**Search over share of N replaced by P for a target mean nearest-neighbour distance of AlN (wurtzite)**

This search looks for the share of N replaced by P that gives AlN (wurtzite) a mean nearest-neighbour distance of 1.99 Å ± 0.02 Å. The runs are made with PBEsol in VASP. Results can be obtained at 0, 33.3, 66.7, 83.3 and 100 % only.

The search starts at 100 %. The result is 2.37 Å. At the extreme setting of the first run, the value is too high. This leaves settings on one side only. The search moves to 83.3 %. It gives 2.17 Å. A straight line through the last two runs reaches the target near 68 %. The nearest available setting is 66.7 %, which gives 2.07 Å.

The step helped but did not reach the target. A further step to 0 % gives 1.89 Å. A linear estimate from the last two runs puts the target at about 37 %. The closest setting on offer is 33.3 %. It gives 1.98 Å. This is within the tolerance. The search ends.